Calculations with SevenNet-l3i5 in SevenNet determine the elastic constant C44 of 9 crystals that contain magnesium, one at a time, until one comes to 46.0 GPa, within 2.0 GPa.

The following values of mean nearest-neighbour distance come from earlier calculations on the candidates.

| candidate | mean nearest-neighbour distance (Å) |
|---|---|
| MgHf2ZnO6 (R3) | 2.049 |
| Li4Mg2GaAu (R3m) | 2.796 |
| MgPbSeS (P4/mmm) | 2.885 |
| MgTaInC (P-6m2) | 2.428 |
| LiMgF3 (cubic perovskite) | 2.116 |
| MgS (rock salt) | 2.614 |
| Mg2ZnCdO4 (P4/mmm) | 2.226 |
| Mg4VO5 (I4/m) | 2.117 |
| Mg2Pt (P6_222) | 2.740 |

Among crystals that contain magnesium, a larger mean nearest-neighbour distance has mostly gone with a lower elastic constant C44 in earlier results. The search uses this to pick the next candidate. A first calculation for Mg2ZnCdO4 yields 73.1 GPa. The result exceeds the target. MgS, whose mean nearest-neighbour distance is larger at 2.614 Å, follows and gives 47.2 GPa. The crystal matches the target of 46.0 GPa. The search ends after two runs.